## A target ionisation energy among films with (11-20) faces

We search 16 films with (11-20) faces for an ionisation energy of 5.9 eV, within 0.1 eV, calculating one candidate at a time with PBE in CP2K 2026.2. The calculations use crystal structures that had already been relaxed with another method, PBEsol.

We begin from the band gaps obtained in earlier calculations, shown for each candidate in the table that follows.

```
candidate         crystal structure    film  band gap (eV)
ScAlO3(11-20)                   R3c   5.1 Å          3.600
MgZnO2(11-20)                   R3m   4.8 Å          2.028
NbCuO3(11-20)                  R-3c   5.1 Å          1.673
AlGaCu2O4(11-20)              P-3m1   7.3 Å          0.837
Mg4SiGe(11-20)                 R-3m   9.0 Å          0.474
AlGaIn2N4(11-20)                R3m   8.3 Å          0.645
NaInS2(11-20)                  R-3m   3.8 Å          2.623
GeSnTe2(11-20)                  R3m  10.7 Å          0.382
SnPbSeS(11-20)                 P3m1   8.2 Å          0.660
ScAl2InN4(11-20)               P3m1   5.0 Å          1.228
TlBiTe2(11-20)                 R-3m   4.5 Å          0.975
Cd2TeSe(11-20)                 P3m1   8.9 Å          1.636
Li2TaNbO6(11-20)                R-3   5.2 Å          3.346
GaAlAs2(11-20)                  R3m  12.1 Å          0.946
AlGaPN(11-20)                  P3m1   5.3 Å          1.085
VAlC2(11-20)                    R3m   8.1 Å          0.658
```

Since earlier results for films with (11-20) faces show that a larger band gap mostly comes with a higher ionisation energy, we choose the next candidate with this in mind.

The search starts with Mg4SiGe(11-20), for which the result is 3.8 eV. As this falls short, the next choice is NaInS2(11-20), whose band gap of 2.623 eV is larger, and its result is 5.9 eV. This is the crystal we were looking for, so the search ends here after two runs.